**Finding the biaxial strain in the (110) plane that gives Cs2RbF3 (I4/mmm) the minimum direct gap we want**

Our task is to find the biaxial strain in the (110) plane at which Cs2RbF3 (I4/mmm) has a minimum direct gap of 8.054 eV, within 0.010 eV. We shall do this by running PBE0@PBE calculations in GPAW 26.7.0. Note for beginners: the structures were not relaxed with the same method. That step was done beforehand with PBE. Only the following settings are available for the runs: -1.2, 0, +1.2 and +2.4 %.

The first run, at 0 %, gives 8.162 eV. Since the result is too high and one point tells us nothing about the direction, we add a run at +1.2 %. This gives 8.047 eV. That falls within the tolerance, and the search is complete. An interpolation between the runs suggests that exactly 8.054 eV lies at about +1.13 %.